Using PBE in the unnamed code, we calculate the volume per atom of 15 crystals of three elements one after the other until one of them comes within 0.80 Å³ of 20.85 Å³. The mean atomic mass is known beforehand for all candidates and is given in the following table.

```
candidate  structure  mean atomic mass (u)
Li4BeP2       P6/mmm                    14
In3Mo3Te      P6/mmm                   109
Cs3LaF2       P6/mmm                    96
In2SbAs        P-4m2                   107
Zn2Sb3O2      P4/mmm                    75
KHf2O2        P6/mmm                    86
TlBiS2          R-3m                   119
TiAl2N3         P3m1                    24
AlGa2Sb3        R-3m                    89
MgSi2N2         R-3m                    22
AlSbSe3     P6_3/mmc                    77
Zn5CdTe6       P-4m2                   100
Mg3Co2C       P4/mmm                    34
VMoSe4         P-3m1                    77
Al4NiPd3      P4/mmm                    61
```

Earlier results for crystals of three elements show that those with a higher mean atomic mass mostly also have a larger volume per atom. We used this to guide the choice of candidates.

For Cs3LaF2, the first candidate, the calculated volume per atom is 38.11 Å³.

Since the value is too high, the next choice is Li4BeP2, with a lower mean atomic mass of 14 u. Its result is 13.93 Å³.

The next candidate is chosen with a straight line through the last two results, which meets the target at a mean atomic mass of about 37 u. This is closest to Mg3Co2C (34 u), which gives 21.29 Å³.

This is within the tolerance of the target value, so this crystal is the one we wanted and no further candidates need to be checked.